This memo describes a search among 12 crystals that contain tantalum for a crystal whose longitudinal speed of sound is 4.543 km/s, within 0.080 km/s. Each candidate is calculated in turn with SevenNet-0 in SevenNet 0.13.0. The table below lists the volume per atom of every candidate, taken from earlier calculations.

| candidate | structure | volume per atom (Å³) |
|---|---|---|
| Ta2VN3 | P-6m2 | 10.5 |
| Ca3Ta4SnO14 | R-3m | 13.5 |
| Ta3Al3C5 | P6_3/mmc | 11.5 |
| HfTa2NbO8 | Pmmm | 12.3 |
| ZrTaCl6 | Fm-3m | 30.3 |
| TaNbW4 | F-43m | 17.5 |
| Ba2ZrTaO6 | P4/mmm | 14.8 |
| ZrTaCN | R-3m | 11.9 |
| YTaO4 | P2_1 | 12.3 |
| NaLiTa2O6 | Cmmm | 11.9 |
| TaNbRuO6 | C2/m | 11.8 |
| TaWMoAs3 | P3m1 | 16.8 |

Among crystals that contain tantalum, a larger volume per atom has mostly gone together with a lower longitudinal speed of sound in earlier results, and the search uses this to choose the next candidate.

1. First, TaNbRuO6 is calculated, giving 6.401 km/s.
2. That is too high. A candidate with a larger volume per atom is needed, so ZrTaCl6 (30.3 Å³) comes next and gives 4.265 km/s.
3. This is too low, so the next candidate has a smaller volume per atom: TaNbW4, whose volume per atom is 17.5 Å³. It gives 4.481 km/s.

This crystal meets the requirement, and the search ends here.